Search over pressure for a chosen minimum direct gap of Ga3InSe2S2 (P3m1)

Question: at which pressure does the minimum direct gap of Ga3InSe2S2 (P3m1) reach 0.97 eV, within 0.01 eV? Answered with PBE+D3 calculations in Quantum ESPRESSO. Geometry relaxation was done separately, with PBE+D3(BJ). Calculations can be done at 0, 1.5, 3 and 6 GPa only.

At 0 GPa the calculation gives 0.94 eV.

First run at an extreme setting: the value is too low. All remaining settings lie on one side of it. Next is 3 GPa, with a result of 1.04 eV.

Drawing a straight line through the last two results gives about 0.9 GPa. 1.5 GPa is the nearest setting and yields 0.97 eV.

Result at 1.5 GPa: 0.97 eV, which meets the target.